### Search among crystals of three elements for a crystal with a given band gap

We search 8 crystals of three elements for a band gap of 2.0 eV, within 0.1 eV, with one HSEsol calculation in the unnamed plane-wave code per candidate. Before the calculations, each structure was relaxed with PBEsol.

The known mean atomic mass of the candidates is as follows:

```
candidate        mean atomic mass (u)
Zr3Ge3N8 (Imm2)                 43.12
MgHfO3 (I4/mcm)                 50.16
ScGaN2 (P3m1)                   35.67
ScInN2 (C2/m)                   46.95
Ru2SiGe (P2_1)                  75.71
BiSbO4 (P-4m2)                  65.79
NaCdP (P6_3mc)                  55.46
Ge3Sn3N8 (C2)                   49.01
```

The choice uses the trend found earlier for crystals of three elements: a higher mean atomic mass mostly comes with a smaller band gap.

MgHfO3 comes first and gives 3.5 eV.

Since the result is too high, we turn to a higher mean atomic mass and take BiSbO4 (65.79 u). It gives 0.0 eV.

A straight line through the last two results puts the target at a mean atomic mass of about 56.86 u. Of those left, NaCdP (55.46 u) comes nearest and gives 0.8 eV.

The search stopped without a match. A mean atomic mass between 50.16 u and 55.46 u would be expected from the results and the guiding rule, but no candidate left to try falls in that range. The value closest to it was 0.8 eV, obtained for NaCdP.